For Ti2O (CdI2 type), the pressure is sought at which the mean nearest-neighbour distance equals 2.106 Å within a tolerance of 0.001 Å. The mean nearest-neighbour distance is calculated with PBEsol using VASP. Calculations are available only at 0, 2, 4 and 6 GPa.

Initially, a run is made at 0 GPa. It returns 2.111 Å. The value obtained so far is too high. Since pressure usually brings the atoms closer together, the next setting is 2 GPa, which gives 2.106 Å. The target of 2.106 Å is thus reached at 2 GPa, where the calculation gives 2.106 Å.